Target: a transverse strain of -0.3 % (tolerance 0.1 %) for AlCo (CsCl type), adjusted through the strain along [001] under uniaxial stress. Method: EAM, LAMMPS 22 Jul 2025. Within this data set, the setting takes the values -2, -1, +1 and +2 % only.

At -1 %, the first calculation yields 0.3 %.

Because a crystal that is stretched in one direction usually shrinks across it and the present value is too high, setting +2 % was taken next. It gave -0.6 %.

From a straight line through the previous two runs, the target is expected at about +1.0 %. The next run was therefore made at +1 % and gives -0.3 %.

This value lies within the tolerance of the target, and the search stops here.

All runs are summarized in the table below, in the sequence in which they were carried out.

```json
[
  {"strain (%)": -1, "transverse strain (%)": 0.3},
  {"strain (%)": 2, "transverse strain (%)": -0.6},
  {"strain (%)": 1, "transverse strain (%)": -0.3}
]
```